The task is to locate the biaxial strain in the (001) plane at which GaIn3AsP3 (Pmm2) reaches a strain normal to the plane of 1.426 %, with a tolerance of 0.300 %. Calculations were done with PBEsol in Quantum ESPRESSO. Runs are available only at -2.4, -1.2, +1.2 and +2.4 %.

At +2.4 %, the starting point, the result is -2.631 %. At this stage the value is too low. Given that a crystal that is stretched in a plane usually gets thinner across it, -1.2 % is the setting to try. It returns 1.271 %. This lies within tolerance of the target of 1.426 %, and the search ends after two runs.